## Selecting from crystals of space group I-42m a crystal with a required band gap

The question in this section is which of 12 crystals of space group I-42m has a band gap of 0.542 eV, to within 0.100 eV. The band gap was calculated one candidate at a time with r2SCAN in GPAW. Earlier calculations give the formation energy for every candidate, as shown in the following table.

```
candidate   formation energy (eV/atom)
NaMg2AlSe4                       -1.33
Mn2GaAgSe4                       -0.71
Cu2HgPbS4                        -0.32
Cu2HgBr4                         -0.55
Au3AsSe4                          0.08
Zn2GaCuTe4                       -0.46
LuScIn2O6                        -2.32
Be2GaCuS4                        -0.96
Na2SrSnS4                        -1.36
Na2SrSiS4                        -1.50
Hf2TiSnO8                        -3.09
Na2SrGeS4                        -1.36
```

Among crystals of space group I-42m, previous results show that the band gap is mostly smaller where the formation energy is higher, so the choice was guided by the formation energy.

The first candidate is NaMg2AlSe4, and its band gap comes out as 3.214 eV.

The value is above the target, so the next candidate has a higher formation energy. This is Cu2HgPbS4 (-0.32 eV/atom), which gives 0.000 eV.

A linear estimate based on the last two results suggests a formation energy of about -0.49 eV/atom. Of the remaining crystals, Zn2GaCuTe4 (-0.46 eV/atom) lies nearest to this, and its result is 1.177 eV.

The search therefore ended without a match. On the basis of the results so far and the rule guiding the search, the crystal being sought should have a formation energy between -0.46 eV/atom and -0.32 eV/atom, yet none of the untried candidates falls within that range. The closest result was that of Cu2HgPbS4, at 0.000 eV.